The aim is to find, among 12 crystals of four elements, one with an effective electron mass of 0.400 mₑ (tolerance 0.020 mₑ). Each candidate is calculated in turn with PBE+D3(BJ) in VASP 6.6.1. Structures were relaxed beforehand with PBEsol. The band gap of each candidate is known from earlier calculations and listed below.

<table>
<tr><th>candidate</th><th>structure</th><th>band gap (eV)</th></tr>
<tr><td>Al2InSbAs2</td><td>Imm2</td><td>0.6</td></tr>
<tr><td>Mg2Cd2SeS3</td><td>Cm</td><td>1.9</td></tr>
<tr><td>MgZn3TeS3</td><td>P3m1</td><td>0.4</td></tr>
<tr><td>AlGaInAs3</td><td>Imm2</td><td>0.5</td></tr>
<tr><td>GaBSbAs</td><td>R3m</td><td>0.6</td></tr>
<tr><td>NaLi5CdBr8</td><td>Immm</td><td>3.3</td></tr>
<tr><td>BaSn2PbO6</td><td>Amm2</td><td>1.2</td></tr>
<tr><td>AlGa4SbAs4</td><td>I-4m2</td><td>0.4</td></tr>
<tr><td>K2NaAlF6</td><td>Fm-3m</td><td>7.2</td></tr>
<tr><td>SiGeAs2O</td><td>Cc</td><td>0.7</td></tr>
<tr><td>Mg2SiSnN4</td><td>I-4</td><td>2.2</td></tr>
<tr><td>K2MgZnF6</td><td>Fm-3m</td><td>5.7</td></tr>
</table>

Earlier results show that, for crystals of four elements, the effective electron mass is mostly larger when the band gap is larger. This guides which candidate comes next. The search begins with AlGa4SbAs4, at 0.035 mₑ. Since the value is too low, we pick NaLi5CdBr8 with its larger band gap (3.3 eV) and obtain 0.374 mₑ. Too low. Next is K2MgZnF6, with the larger band gap of 5.7 eV, giving 0.527 mₑ. After three runs, the search stops without a find. Going by the results and the search rule, the band gap should be between 3.3 eV and 5.7 eV, and none of the remaining candidates has a value in that range. The closest was NaLi5CdBr8, with 0.374 mₑ.